### Choosing the biaxial strain in the plane normal to [001] for a target pressure in Pt (fcc)

This section looks for the biaxial strain in the plane normal to [001] that brings the pressure of Pt (fcc) to −3.1 GPa within 0.1 GPa. Each run is an r2SCAN calculation in the unnamed code. The available settings are +0.5, +1, +2, +2.5 and +3 %. Nothing in between can be computed.

The first run, at +0.5 %, gives −0.7 GPa.

The result so far is too high. Since stretching a crystal lowers the pressure in it, the next run uses +1 %, which gives −1.4 GPa.

Fitting a straight line to the last two points gives about +2.21 %. The closest setting we can use is +2 %, with a result of −2.4 GPa.

Drawing a straight line through the last two results, the target lies near +2.70 %. The nearest available setting, +2.5 %, gives −2.7 GPa.

The linear estimate from the last two runs is about +3.17 %. At +3 %, the nearest available setting, we get −3.1 GPa.

The result lies within the tolerance, which completes the search.